### Searching crystals that contain tellurium for a chosen effective hole mass

Which of 11 crystals that contain tellurium has an effective hole mass of 0.121 mₑ, within 0.030 mₑ? We calculated the effective hole mass one candidate at a time with LDA in GPAW. The geometries used here come from earlier relaxations with PBE. For each candidate the minimum direct gap is already known from earlier calculations:

```
candidate   structure  minimum direct gap (eV)
HfTeO4           Cmmm                      1.7
Cu3TeS3Cl         R3m                      0.8
GeTeO4           Cmmm                      1.5
Zn2TeS          P-4m2                      0.7
CdPbTeSe         P3m1                      1.1
AlGaCu2Te4        I-4                      0.4
ZnGa2Te4          I-4                      0.9
CdTe         wurtzite                      0.4
Ga2CdTe4          I-4                      0.9
ZnTe         wurtzite                      0.9
ZnPbTeSe         P3m1                      1.4
```

Earlier results for crystals that contain tellurium show that those with a larger minimum direct gap mostly have a larger effective hole mass, which guides the choice among these candidates.

For Cu3TeS3Cl, the first candidate, the effective hole mass is 0.862 mₑ. The result exceeds the target, so the next choice was CdTe, with its smaller minimum direct gap of 0.4 eV. It gives 0.110 mₑ. The target, 0.121 mₑ, is thus matched within the tolerance, and the search ends with this crystal after two runs.